The task is to find the biaxial strain in the (100) plane at which ZrTi3O8 (Cm) has a mean nearest-neighbour distance of 1.8963 Å, within 0.0006 Å, using PET-OMat-S calculations in UPET 0.3.1. Here the choice is restricted: a run can be set up at 0, +0.8, +1.6 and +2.4 %, but nowhere else.

Starting at +2.4 %, the calculation gives 1.8988 Å. The result so far is too high, and physics points the way: stretching a crystal usually moves its atoms apart. Moving accordingly to +1.6 % gives 1.8962 Å. With that, the target of 1.8963 Å is met within the tolerance after two runs.